The task was to find the strain along [001] under uniaxial stress at which the mean nearest-neighbour distance of SnS2 (Fd-3m) reached 2.542 Å, within 0.002 Å. This was answered with calculations using LDA in CP2K. Only the settings -3.6, -2.4, -1.2 and 0 % were accessible to the calculations.

We started at 0 %, which gave 2.551 Å. The value at that point was too high. Since stretching a crystal usually moves its atoms apart, the next run used −1.2 %, which gave 2.541 Å. This met the requirement, and no further runs were made. Interpolating between the runs, exactly 2.542 Å would have been reached at about −1.08 %.